# Identifying a crystal with a required maximum zone-centre phonon frequency without LO shift among crystals that contain lanthanum

We sought, among 16 crystals that contain lanthanum, a crystal with a maximum zone-centre phonon frequency without LO shift of 184.2 cm⁻¹, within 40.0 cm⁻¹. The maximum zone-centre phonon frequency without LO shift was calculated for one candidate at a time with PET-OMat-S in UPET.

The candidates and their known mean atomic mass are as follows.

| candidate | structure | mean atomic mass (u) |
|---|---|---|
| LaNdBi2 | R-3m | 175 |
| Cs2LiLaCl6 | Fm-3m | 62 |
| La2GaIn | P4/mmm | 116 |
| LaBC | I4mm | 54 |
| La2Ga5In5Pt | I-4m2 | 107 |
| La2NiSi6 | Amm2 | 56 |
| La2CrFeO6 | Fm-3m | 48 |
| LaNbC2 | R-3m | 64 |
| LaSe | rock salt | 109 |
| LaNdAl2Si2 | Imm2 | 66 |
| LaAgSO | P3m1 | 74 |
| LiLaCdSb2 | Pmmm | 100 |
| LaSc2FeO6 | R3 | 38 |
| LaGdH6 | R-3m | 38 |
| La3YAl4O12 | Im-3m | 40 |
| SrLaNi2S6 | Fm-3m | 54 |

Previous results for crystals that contain lanthanum show a general tendency for the maximum zone-centre phonon frequency without LO shift to be lower when the mean atomic mass is higher, and candidates were chosen with this in mind. The calculation for LaNbC2, the first candidate, gives 601.8 cm⁻¹. Being above the target, this result points to a higher mean atomic mass. La2Ga5In5Pt, with 107 u, was therefore calculated next and gives 222.8 cm⁻¹. This crystal meets the requirement, and no further candidates were examined.